Dependence of the density of SiPbN2F2 (Cmmm) on pressure

The question addressed was at what pressure the density of SiPbN2F2 (Cmmm) would be 7.348 g/cm³, with a tolerance of 0.020 g/cm³. It was answered by a series of AM05 calculations in VASP 6.6.1. No settings other than 0, 2.5, 5 and 7.5 GPa could be used for the runs.

Starting at 0 GPa, the calculation gave a value of 6.881 g/cm³.

The current value was too low, and because pressure raises the density, the search turned to the side this implied. At 2.5 GPa the result was 7.024 g/cm³.

From a linear estimate based on the last two runs, the target was expected at about 8.2 GPa. The next run, at 7.5 GPa, gave 7.351 g/cm³.

This met the target of 7.348 g/cm³ within the tolerance, and no further runs were made.

The runs were made in the order shown in the table below.

| pressure (GPa) | density (g/cm³) |
|---|---|
| 0 | 6.881 |
| 2.5 | 7.024 |
| 7.5 | 7.351 |